For TaNbN2 (P3m1), the lattice parameter c depends on the pressure. Runs with r2SCAN in VASP 6.6.1 find the pressure that gives 18.1287 Å, within 0.0060 Å. Runs are possible only at 0, 5, 10 and 20 GPa.

At 0 GPa, the first run gives 18.1625 Å. Result so far: too high. From physics, pressure usually shortens the lattice parameters. The search therefore continues with 10 GPa, which gives 18.0909 Å. The last two runs define a straight line. It meets the target near 4.7 GPa. The closest setting is 5 GPa, which gives 18.1246 Å. The result is close enough to the target. No further run is needed.